Problem: determine the pressure that gives BaSrTi2O6 (P4/mmm) a density of 5.487 g/cm³ ± 0.020 g/cm³. Method: PBE, as run in Quantum ESPRESSO 7.5. Calculations are available only at the following settings: 0, 3, 6 and 12 GPa.

Starting at 12 GPa, the calculation gives 5.857 g/cm³.

The value so far is too high. Since pressure raises the density, the next setting is 3 GPa, which gives 5.597 g/cm³.

The last two results, joined by a straight line, meet the target at about -0.8 GPa. At 0 GPa, the available setting closest to this, the result is 5.501 g/cm³.

This is within the tolerance, so the search ends.